Question for this entry: which of the 11 crystals of space group Imma that contain cobalt reaches a density of states near the Fermi level of 0.72 states/eV per atom (within 0.02 states/eV per atom)? Each candidate gets its own PBEsol calculation in VASP.

For each candidate I already have the mean atomic mass:

| candidate | mean atomic mass (u) |
|---|---|
| FeCo | 57.4 |
| LuMnCo | 96.3 |
| LuCoRh | 112.3 |
| NbCoCu | 71.8 |
| CoIrW | 145.0 |
| HfMnCo | 97.5 |
| CeCoRu | 100.0 |
| YMnCo | 67.6 |
| TiMnCo | 53.9 |
| CoIrMo | 115.7 |
| LaCoO3 | 49.2 |

For crystals of space group Imma that contain cobalt, earlier results suggest that when the mean atomic mass is higher, the density of states near the Fermi level is mostly higher as well. That guides my next pick.

1. For NbCoCu, the first candidate, the result is 1.29 states/eV per atom.
2. The result is above the target, so I picked LaCoO3, with a lower mean atomic mass of 49.2 u. Result: 0.74 states/eV per atom.

Good enough: this crystal meets the target, and it took two runs.